Calculations with RPBE in VASP are used, one candidate at a time, to find which of 12 crystals that contain tin has a band gap of 0.75 eV to within 0.10 eV. The crystal structures had been relaxed beforehand with PBE.

For all candidates, the known mean atomic mass is given in the following table.

| candidate | structure | mean atomic mass (u) |
|---|---|---|
| Si5SnC4 | Cm | 31 |
| Ca2HfSnO6 | Amm2 | 47 |
| SnPbC2 | P3m1 | 87 |
| NaFeSn | P6_3/mmc | 66 |
| Ca2TiSnO6 | Amm2 | 34 |
| Ge11Sn | Cm | 76 |
| Si3SnO8 | C2 | 28 |
| SnC | P6_3mc | 65 |
| NiAu2Sn | F-43m | 143 |
| Cd4SiGeSn2O12 | R-3 | 49 |
| Hf2SiSnO8 | Pmm2 | 53 |
| SnO2 | P4_2/nmc | 50 |

For crystals that contain tin, earlier results indicate that a higher mean atomic mass usually comes with a smaller band gap. The search uses this as a guide.

First, Cd4SiGeSn2O12 is calculated, giving a band gap of 0.96 eV. Too high a result points to a higher mean atomic mass, and Hf2SiSnO8, at 53 u, is calculated next, yielding 3.45 eV. Against the rule of thumb, Hf2SiSnO8 lands further from the target, which shows that mean atomic mass alone does not decide the outcome. The search goes on. Next comes NiAu2Sn, chosen for its higher mean atomic mass of 143 u because the last result was too high, and it yields 0.00 eV. Since the value is too low, a crystal with a lower mean atomic mass is chosen next. This is SnPbC2, with 87 u, and it gives 0.00 eV. The result is too low, so the next candidate should have a lower mean atomic mass: Ge11Sn, at 76 u, which gives 0.00 eV. To bring the value up, the next candidate is SnC, whose mean atomic mass is lower at 65 u. The result is 0.71 eV. With this result inside the tolerance, the search among crystals ends after six runs.